### Finding the strain along [100] under uniaxial stress that gives TaNO (P2_1/c) a target minimum direct gap

The question addressed here is what strain along [100] under uniaxial stress gives TaNO (P2_1/c) a minimum direct gap of 2.159 eV, to within 0.005 eV. Each step is a calculation with PBE, carried out in VASP 6.6.1. The available settings are limited to 0, +1, +2 and +3 %.

The search begins at +2 %, which yields 2.230 eV.

Too high so far. To establish the direction, a second point is taken at 0 %, which yields 2.161 eV.

As this is close enough to the target of 2.159 eV, no further runs were needed.